Search over biaxial strain in the (0001) plane for SiO2 (P3_221). Goal: density = 2.652 g/cm³ within 0.009 g/cm³. Runs: PBE, CP2K. Runs are available only at -2, -1, 0, +1 and +2 %.

The first calculation, at 0 %, gives 2.559 g/cm³. Because stretching a crystal usually lowers its density, a value that is too low calls for a step toward -1 %. Run at -1 %: 2.604 g/cm³. A line through the last two results gives about -2.1 %. Nearest setting is -2 %, result 2.650 g/cm³. The result is close enough to 2.652 g/cm³. Search ends.